## Selection from crystals of space group C2/m by formation energy

This search targets a formation energy of −3.197 eV/atom, within 0.060 eV/atom, among 11 crystals of space group C2/m. Each candidate is calculated separately with r2SCAN in VASP.

Below, each candidate is given with its mean nearest-neighbour distance from prior calculations.

```
candidate,mean nearest-neighbour distance (Å)
Mg4Te2SeS,2.758
HfTi2MoC4,2.179
Sc5Al2As7,2.656
In4GeO8,2.006
WMo3N4,2.161
Sc5Al2P7,2.564
Ti6C5,2.086
Mg2As2O7,1.752
CaNb2O6,1.915
Sc5Al2N7,2.113
HfW2Si6,2.617
```

Prior data on crystals of space group C2/m link a larger mean nearest-neighbour distance with a higher formation energy in most cases. This relation directs the search.

Starting with WMo3N4, we obtain a formation energy of −0.461 eV/atom.

The result exceeds the target. We turn to CaNb2O6, whose mean nearest-neighbour distance is smaller at 1.915 Å, and obtain −3.165 eV/atom.

After two runs, this crystal is identified as the one sought.